This search goes through 9 crystals of space group P-3m1 to find one with a bulk modulus of 66.93 GPa within 5.00 GPa. Candidates are calculated one by one using MACE-MPA-0+D3(BJ) in MACE. We start from the formation energy of each candidate, which earlier calculations provide. The table shows the values.

| candidate | formation energy (eV/atom) |
|---|---|
| BaHfP2O8 | -3.09 |
| Zn3H4O5 | -1.33 |
| TaAg3Sb2O9 | -1.44 |
| SiSn4Se10 | -0.37 |
| GeSn4Se10 | -0.36 |
| Lu2GaInO6 | -2.66 |
| Mg2In2Te2S3 | -0.85 |
| LaAl2BiO6 | -2.73 |
| Bi4P2Se3 | -0.19 |

We can use a trend from earlier results here. For crystals of space group P-3m1, those with a higher formation energy mostly have a lower bulk modulus.

Our first candidate, LaAl2BiO6, gives a bulk modulus of 156.83 GPa.

The value is above the target, so we go to a higher formation energy. Mg2In2Te2S3, with -0.85 eV/atom, gives 33.71 GPa.

The last two results give a linear estimate of about -1.36 eV/atom for the formation energy. Of the crystals still left, Zn3H4O5 is closest at -1.33 eV/atom. Its result is 66.91 GPa.

With this result, the crystal we were after has been found.